The aim was a transverse strain of -0.59 % for BaTiO3 (cubic perovskite), within 0.06 %, by varying the strain along [111] under uniaxial stress. Calculations used r2SCAN in VASP 6.6.1. Only -3, -1.5, +1.5 and +3 % are available as settings for the runs.

The run at -1.5 % gives 0.31 %. It is known that a crystal that is stretched in one direction usually shrinks across it. The result so far was too high, so the next setting was +3 %. This gave -0.57 %. The search stops here, since the result matches -0.59 % within the tolerance.